The question for ZrS2 (CdI2 type) is at which strain along [1-100] under uniaxial stress its minimum direct gap reaches 2.573 eV, within 0.006 eV. We answer it with HSE06+D3 calculations in VASP 6.6.1. Keep in mind that the calculations can only be done at 0, +0.5, +1 and +1.5 %.

Our first run is at +0.5 %. It comes out at 2.533 eV. That is too low, and one run does not show which way to move, so the second run goes at 0 %. It gives 2.573 eV. That result is within the tolerance, which wraps up the search after two runs.